Calculations with HSE06 in the unnamed plane-wave code are used to find the pressure at which the maximum zone-centre phonon frequency without LO shift of CuPd2Sn (P4/mmm) equals 203.0 cm⁻¹ within 1.0 cm⁻¹. Only the settings 0, 2, 4 and 6 GPa are available for calculation, and no values in between can be run.

Starting at 0 GPa, the result is 195.9 cm⁻¹.

The first run used the setting at one end of the range, and its result was too low. Only settings on one side remain, so the next run used 4 GPa, which gave 210.1 cm⁻¹.

A linear estimate puts the target at roughly 2.0 GPa, so the next run is at 2 GPa, the closest setting. It gives 203.1 cm⁻¹.

This is within the tolerance. The search is complete after three runs.